At which biaxial strain in the (0001) plane does the band gap of WMoSe2S2 (P3m1) hit 0.611 eV, within 0.007 eV? We find out by running PBE+D3(BJ) calculations in the unnamed plane-wave code. The choice is restricted to the settings we can actually run, which are -2.4, -1.2, 0, +1.2 and +2.4 %.

At 0 %, the first result is 0.627 eV. That is too high, and one run does not show which way to move, so the second run goes at -1.2 %. It gives 0.650 eV. A linear estimate from the last two points puts the target near +0.8 %, so we run the closest setting, +1.2 %, and get 0.609 eV. The search ends here, since this is within the tolerance. Total: three runs.